## Crystals that contain barium: screening by minimum direct gap

The question here is which of the 8 crystals that contain barium comes to a minimum direct gap of 0.924 eV, to within 0.100 eV. Calculations are done one candidate at a time, with PW91 in VASP 6.6.1. Structures were taken as relaxed with r2SCAN prior to the calculations reported here.

Known values of mean atomic mass for all candidates:

```
candidate              mean atomic mass (u)
BaCu2O2 (I4_1/amd)                    59.28
BaSrZr2O6 (P4/mmm)                    50.34
Ba3ZrHf2O9 (P4/mmm)                   66.95
BaSe2 (C2/c)                          98.42
Ba3ZrTi2O9 (P4mm)                     49.53
BaTa2Al2Pb3O12 (I4mm)                 68.34
Ba3ZrSn2O9 (P4/mmm)                   58.98
BaNb2Al2Pb3O12 (I4mm)                 59.53
```

Earlier results for crystals that contain barium show that those with a higher mean atomic mass mostly have a smaller minimum direct gap, and this guided the choice of candidates. The search begins with BaCu2O2, whose minimum direct gap comes out at 1.429 eV. To bring the value down, a candidate with a higher mean atomic mass is needed. Ba3ZrHf2O9, whose mean atomic mass is 66.95 u, gives 3.541 eV. The result for Ba3ZrHf2O9 moved away from the target, against the rule of thumb, so mean atomic mass does not decide the matter on its own. The search continues. To bring the value down, a candidate with a higher mean atomic mass is needed. BaSe2, whose mean atomic mass is 98.42 u, gives 0.859 eV. The search ends with this crystal, whose result is within the tolerance.